Solution sheet: band gap of crystals that contain indium

The candidates are 9 crystals that contain indium. The goal is a band gap of 1.83 eV, within 0.09 eV. We calculate the band gap of one candidate after another, with r2SCAN in VASP. Before these calculations, the structures were relaxed with PBEsol. Known values of the mean atomic mass for all candidates:

```
candidate    structure  mean atomic mass (u)
AlInO3             R3m                 37.96
InSbTe2S            Pm                104.77
TaInNi2        Heusler                103.29
Al3InAs4          Amm2                 61.93
InMo3Se3        P6_3/m                 91.37
InCuPt2         P4/mmm                142.13
Mg3AlInO6          R3m                 28.25
Al5InAg6O12      P-31m                 45.37
AgInTe2           R-3m                119.47
```

Earlier results for crystals that contain indium show that a higher mean atomic mass mostly goes with a smaller band gap. We use this to choose.

Start with Al3InAs4. The result is 1.59 eV. That is too low. So a crystal with a lower mean atomic mass is next: Al5InAg6O12, with 45.37 u. It gives 1.78 eV. The result meets 1.83 eV. This is the crystal we sought, found after two runs.